Candidates from a set of 13 crystals of two elements are calculated one at a time with PBE0@PBE in GPAW, until one shows a minimum direct gap of 5.295 eV within 0.100 eV. We use crystal structures that were previously relaxed with PBEsol. The following table gives the mean atomic mass of each candidate, available before the search.

\begin{tabular}{lrr}
\hline
candidate & structure & mean atomic mass (u) \\
\hline
BP & wurtzite & 20.9 \\
MgS & wurtzite & 28.2 \\
CdSe & wurtzite & 95.7 \\
SnO2 & C2 & 50.2 \\
Rb3Sb & P6\_3/mmc & 94.5 \\
CaCl2 & Pnnm & 37.0 \\
PbI2 & rutile & 153.7 \\
K2O & antifluorite & 31.4 \\
BaO & rock salt & 76.7 \\
SnO2 & C2/c & 50.2 \\
SiO2 & fluorite & 20.0 \\
AlN & P6\_3/mmc & 20.5 \\
BSb & zinc blende & 66.3 \\
\hline
\end{tabular}

Earlier results for crystals of two elements show that those with a higher mean atomic mass mostly have a smaller minimum direct gap, and this trend guides the choice among the candidates.

We start with SnO2 (C2/c), whose minimum direct gap comes out at 3.481 eV.

Since the result is too low, the next candidate has a lower mean atomic mass. For AlN (20.5 u), we obtain 5.337 eV.

AlN meets the target with 5.337 eV, after two runs.